Target mean nearest-neighbour distance among crystals of space group Pmm2 that contain lead

We screen 12 crystals of space group Pmm2 that contain lead for a mean nearest-neighbour distance of 2.582 Å, within 0.030 Å, calculating one candidate after another with LDA in VASP 6.6.1. Each candidate's mean atomic mass is already available, as listed below.

| candidate | mean atomic mass (u) |
|---|---|
| MgAg4Pt4Pb3 | 154.81 |
| Cu3Ag3Pb2 | 116.08 |
| HfTi2Pb3O9 | 69.32 |
| ZrSnPb2O6 | 72.03 |
| Ti2SnPb3O9 | 65.34 |
| ScNbPb2O6 | 64.83 |
| ZrTiPb2O6 | 64.95 |
| NbAlPb2O6 | 63.03 |
| TiNbPb2O6 | 65.12 |
| ZnPbTeSe | 119.79 |
| Si3Sn4Pb | 95.79 |
| NbPb2BiO6 | 81.23 |

In crystals of space group Pmm2 that contain lead, earlier results link a higher mean atomic mass mostly to a larger mean nearest-neighbour distance. This trend guides which candidate comes next.

The search begins with Ti2SnPb3O9, at 2.022 Å.

This is too low, so a crystal with a higher mean atomic mass is next: Cu3Ag3Pb2, at 116.08 u. It gives 2.660 Å.

The result is too high. Next is Si3Sn4Pb, whose mean atomic mass is lower (95.79 u), giving 2.596 Å.

This lies within tolerance, so this crystal is the one sought.